**Finding the thickness of a film with (11-20) faces at which CdCN2 (R-3m) reaches a target minimum direct gap**

Calculations with GAM in VASP 6.6.1 are used to find the thickness of a film with (11-20) faces at which the minimum direct gap of CdCN2 (R-3m) equals 2.09 eV to within 0.01 eV. All calculations start from structures relaxed earlier with HSE06. Within this work, runs are possible at 5.3, 8.8, 12.3 and 15.9 Å and at no other settings.

At 15.9 Å, the first run yields 2.18 eV. A value that is too high at an end of the range leaves just one direction to go. So the search moves to 12.3 Å. This run gives 2.17 eV.

The last step went the right way but not far enough, so the next run is at 5.3 Å, further on. It gives 2.08 eV. This is within the tolerance, so the search ends here.